For GeSnS3 (P2_1/c), the share of S replaced by Te is sought at which the band gap equals 0.352 eV to within 0.010 eV. The calculations use optB88-vdW in CP2K. The structures used were those relaxed previously with rVV10, a separate method. Calculations are possible at 0, 16.7, 50, 75 and 100 % and at no other settings.

A first run is made at 0 %. It gives 1.236 eV. Since the first run was made at an extreme setting and returned a value that was too high, the search can continue in one direction only. The next run used 50 % and gave 0.357 eV. This is within the tolerance, and the search ends here.